Searching over pressure for a target c-axis product of resistivity and mean free path in CaCuO2 (P4/mmm)

For CaCuO2 (P4/mmm) I wanted the pressure at which the c-axis product of resistivity and mean free path reaches 787.6 ×10⁻¹⁶ Ω m², within 20.0 ×10⁻¹⁶ Ω m². I searched for it with r2SCAN calculations in the unnamed plane-wave code. The settings are limited to 0, 5, 10 and 20 GPa, so any run has to use one of them.

I started at 0 GPa, which gave 958.7 ×10⁻¹⁶ Ω m². My first run used a setting at one end of the available range, and its value was already too high. That left only the settings on one side, so I ran 5 GPa next, which gave 796.2 ×10⁻¹⁶ Ω m². Since this lies within the tolerance, no further runs were needed. The search took two runs in total.